This section determines the strain along [100] under uniaxial stress for which CoNiSi2 (P2_1) has a mean nearest-neighbour distance of 2.2925 Å, with a tolerance of 0.0010 Å. The calculations were done with UPET at the PET-OMAD-S level. Calculations are available only at the following settings: -3, -2, -1 and 0 %.

The search starts at 0 %, with a result of 2.3147 Å. The last value is too high. Because stretching a crystal usually moves its atoms apart, the search moves to -1 %. The result there is 2.3079 Å. The linear estimate is -3.3 %. The next run is therefore at -3 %, and it gives 2.2919 Å. The deviation from the target is within the tolerance, which ends the search.